For WSeS (P-6m2), the task is to tune the biaxial strain in the (0001) plane until the band gap is 0.54 eV, within 0.04 eV. Each setting is calculated with rev-vdW-DF2 in CP2K. The crystal structures were relaxed beforehand with PBE+D3(BJ), a different method from the one used for these values. The available settings are -1, 0, +1 and +2 %, and any answer must come from this list.

The search begins at 0 %, with a result of 0.81 eV.

This is too high. A single run says nothing about which way the value moves, so we tried +2 % as well and got 0.42 eV.

A straight line through the last two runs reaches the target at about +1.4 %. The nearest setting available is +1 %, and it gives 0.61 eV.

We stopped here with no setting inside the tolerance. The results for +1 % and +2 %, two neighbouring settings, lie on either side of 0.54 eV. The closest is +1 % with 0.61 eV, and a straight line between the two points reaches the target near +1.4 %.

All runs mentioned above appear in the table below, in the same order in which they were made.

| strain (%) | band gap (eV) |
|---|---|
| 0 | 0.81 |
| 2 | 0.42 |
| 1 | 0.61 |